For Pb2SeS (R-3m), we search for the biaxial strain in the (0001) plane that yields a maximum zone-centre phonon frequency without LO shift of 168.80 cm⁻¹ within 0.70 cm⁻¹, running rev-vdW-DF2 calculations in CP2K 2026.2. Runs are available at 0, +1.5, +3 and +4.5 % and at no other settings.

The search starts at 0 %, where the result is 181.83 cm⁻¹.

With the first run at the edge of the range and its value too high, every remaining candidate lies on one side. The search turns to +3 % and obtains 172.80 cm⁻¹.

The linear estimate from the last two runs points to about +4.3 %. We run the nearest available setting, +4.5 %, and obtain 168.36 cm⁻¹.

With this result inside the tolerance, the search concludes.